At which strain along [010] under uniaxial stress does the density of ScNbSi2Te8 (Cm) reach 6.34 g/cm³, within 0.01 g/cm³? This is answered by calculations with PBEsol in GPAW. Only the settings -2.25, -1.5, -0.75 and 0 % can be computed.

Starting at 0 %, the calculation gives 6.26 g/cm³. The value so far is too low. Since stretching a crystal usually lowers its density, the next setting is -1.5 %, which gives 6.31 g/cm³. A straight line through the last two points puts the target near -2.40 %. We run at -2.25 %, the nearest available setting, and obtain 6.34 g/cm³. The target is reached within the tolerance after three runs, and the search ends here.